Here the question is which of 11 crystals that contain hafnium has a formation energy of −0.7066 eV/atom, within 0.0300 eV/atom. To answer it, I calculate the formation energy with PBE+D3(BJ) in GPAW 26.7.0, one crystal at a time.

For every candidate I already know the mean atomic mass, as the following table shows.

| candidate | structure | mean atomic mass (u) |
|---|---|---|
| HfPtTeSe3 | Pm | 123.0 |
| ZrHfNbSe6 | P3m1 | 92.9 |
| ZrHf2Te2Se4 | C2/m | 113.3 |
| Hf2I3Br3 | Pm | 122.2 |
| ZrHfSe4 | C2/m | 97.6 |
| Hf2TiS6 | C2/m | 66.4 |
| HfTa2MoSe8 | P3m1 | 105.7 |
| Zr2HfTiTe8 | P2/m | 119.1 |
| ZrHfTiSe6 | P312 | 87.9 |
| HfReSe2S2 | P3m1 | 97.8 |
| Hf4Se3S5 | P3m1 | 92.6 |

Within crystals that contain hafnium, the earlier data show that a higher mean atomic mass usually means a higher formation energy. This guides which crystal I look at next.

First I calculate ZrHf2Te2Se4, which gives −1.1622 eV/atom. Too low, so the next candidate should have a higher mean atomic mass. I pick HfPtTeSe3, with 123.0 u, which gives −0.7080 eV/atom. With this crystal I have found the one with −0.7066 eV/atom, after two runs in all.